Calculations with rev-vdW-DF2 in VASP 6.6.1 were run for Ge2SbAsTe5 (P3m1) to find the biaxial strain in the (0001) plane giving a strain normal to the plane of 1.12 %, within 0.20 %. Runs could be carried out only at -1.5, -0.75, +0.75 and +1.5 %.

The first run, at +1.5 %, gave −1.57 %.

Because a crystal that is stretched in a plane usually gets thinner across it, a value that was too low pointed towards −0.75 %. The run at −0.75 % gave 0.76 %.

Since the last step had not gone far enough, the next run was at −1.5 %. The result was 1.57 %.

We found no available setting that gave 1.12 % within the tolerance. The target fell between the results of the adjacent settings −1.5 % and −0.75 %, with −0.75 % the closer at 0.76 %. A linear estimate put the crossing near −1.08 %.